# Which of the crystals of space group I-42d had the band gap we wanted

Here the task was to find, among 15 crystals of space group I-42d, a crystal with a band gap of 1.01 eV (tolerance 0.10 eV). We worked through them one by one with optB88-vdW calculations in CP2K.

Earlier calculations had already given us the mean nearest-neighbour distance of all the candidates. They are listed here.

```
candidate,mean nearest-neighbour distance (Å)
GaCuSe2,2.45
CdSiAs2,2.48
InCuTe2,2.69
CdSnSb2,2.88
LiAlSe2,2.45
ZnGeP2,2.38
LiAlS2,2.31
GeSnN2,2.08
LiGaS2,2.34
GaAuS2,2.38
GaAlP2,2.38
LiAlO2,1.83
SiS2,2.15
AgGaS2,2.39
AlGaBi2,2.79
```

The choice was guided by earlier results for crystals of space group I-42d, where those with a larger mean nearest-neighbour distance mostly had a smaller band gap. The first candidate was LiAlS2, and its band gap came out as 3.64 eV. The value was too high. Next came InCuTe2, a crystal with a larger mean nearest-neighbour distance (2.69 Å), and it gave 0.00 eV. Going by a straight line through the two latest results, we wanted a mean nearest-neighbour distance near 2.58 Å. That pointed to CdSiAs2, with 2.48 Å, which gave 0.26 eV. Since the result was below the target, we moved to a smaller mean nearest-neighbour distance and took ZnGeP2 (2.38 Å), which gave 1.01 eV. So this crystal was the one, and the search ended.